Search over number of layers for the target electron affinity of Ge2CO2 (I-4m2)

The question is which number of layers gives Ge2CO2 (I-4m2) an electron affinity of 4.89 eV, within 0.01 eV. It was answered by calculations with PBE0@PBE in GPAW 26.7.0. Be aware that the structures were not relaxed with the same method. The relaxation was done earlier with r2SCAN+D3(BJ). Bear in mind that we can only look at 1, 2, 3 and 5 layers, since those are the settings for which runs can be done here.

The first run, at 2 layers, gives 5.01 eV. That is too high, and one run alone does not show which way to move, so a second run was made at 5 layers. It gives 5.10 eV. That moved away from the target. Going the other way, to 1 layer, gives 4.89 eV. This is within the tolerance of the target, so the search stops here after three runs.